The pressure is sought at which BeTe (zinc blende) has a band gap of 1.74 eV (tolerance 0.01 eV). Runs are done with PBE in Elk. All structures were first relaxed with PBEsol and then used as input. Runs can only be made at the following settings: 0, 2, 4 and 6 GPa.

At 0 GPa, the first calculation yields 1.96 eV. With 2 GPa, the next run gives 1.88 eV. This follows from the first run, which used the outermost setting and returned a value that was too high, so only one side of the range was left to search.

Fitting a straight line to the last two results puts the target near 5.5 GPa. A run at 6 GPa, the nearest available setting, yields 1.74 eV. This is within tolerance of the target, and the search ends.